Among 12 crystals that contain chlorine, we look for one that reaches a bulk modulus of 9 GPa, within 2 GPa, calculating each candidate with PBE in the unnamed code. We know the volume per atom of each candidate from earlier calculations, and the table shows these values.

| candidate | volume per atom (Å³) |
|---|---|
| LiCl (rock salt) | 17.078 |
| LiAgCl2 (Pmn2_1) | 24.148 |
| CsKPtBr3Cl3 (R3m) | 33.273 |
| GaAuAsCl (I2_12_12_1) | 27.934 |
| La4Sb2BrClF4 (Pmm2) | 22.949 |
| Ag2Cl (CdI2 type) | 19.982 |
| Rb2ClF (P4/mbm) | 28.995 |
| Na2LiCu3Cl6 (P31m) | 22.913 |
| Li3AgBrCl3 (I4mm) | 20.438 |
| Rb2TaCl6 (Fm-3m) | 30.465 |
| La2AsClF2 (P4mm) | 20.718 |
| K2WCl6 (Fm-3m) | 27.839 |

The choice follows a trend from earlier results for crystals that contain chlorine: those with a larger volume per atom mostly have a lower bulk modulus.

The search starts with Li3AgBrCl3, whose bulk modulus comes out as 26 GPa. The result lies above the target. We therefore turn to LiAgCl2, whose volume per atom of 24.148 Å³ is larger, and obtain 24 GPa. A larger volume per atom should bring the value down, so we try GaAuAsCl (27.934 Å³) and find 30 GPa. GaAuAsCl does not follow the rule of thumb: its result lies further from the target, so more than the volume per atom matters. Since the value is too high, we choose CsKPtBr3Cl3, with a larger volume per atom of 33.273 Å³. The calculation gives 8 GPa. The crystal thus fulfils the condition, and the search ends after four runs.